**ZrWO5 (Pm): search over biaxial strain in the (001) plane for a target volume per atom**

Using PBEsol in VASP 6.6.1, I vary the biaxial strain in the (001) plane until the volume per atom of ZrWO5 (Pm) is 13.468 Å³ to within 0.030 Å³. My runs have to be done at one of -1, 0, +1 and +2 %.

At +2 % the result is 14.140 Å³.

The current value is too high, and stretching a crystal usually gives it more volume. That points me to 0 %, which came out at 13.698 Å³.

A straight line through the last two runs reaches the target at about -1.0 %. The nearest setting available is -1 %, which gives 13.488 Å³.

That matches 13.468 Å³ within tolerance. Done.